### The band gap of crystals that contain sodium: a targeted search

Calculations with vdW-DF-cx in SIESTA are used to identify which of 12 crystals that contain sodium has a band gap of 1.0 eV, within 0.1 eV. The candidates are treated one at a time. All values refer to crystal structures that had been relaxed with PBEsol in an earlier step.

The table below lists the candidates together with their mean atomic masses, which are already known.

| candidate | structure | mean atomic mass (u) |
|---|---|---|
| Na2GaCoO4 | C2/m | 30 |
| NaLa2FeO6 | R-3 | 45 |
| NaYAu5Ir5 | Cmm2 | 171 |
| KNaNiF4 | I4mm | 28 |
| NaAgH2O2 | Pma2 | 27 |
| Ba3NaN | P6_3/mmc | 90 |
| NaSbO3 | R-3 | 39 |
| NaYCu5Ir5 | Cmm2 | 116 |
| CsNaGeCl6 | F-43m | 49 |
| NaNiAgF4 | I4mm | 38 |
| NaZnAs | P4/nmm | 54 |
| NaTlNiF4 | I4mm | 52 |

For crystals that contain sodium, earlier results indicate that the band gap is mostly smaller where the mean atomic mass is higher. The choice of the next candidate follows this. The search begins with NaZnAs, which gives 0.6 eV. The result lies below the target. Moving to a lower mean atomic mass, the next candidate is Na2GaCoO4, at 30 u, and it gives 1.0 eV. Having reached the target after two runs, the search ends with this crystal.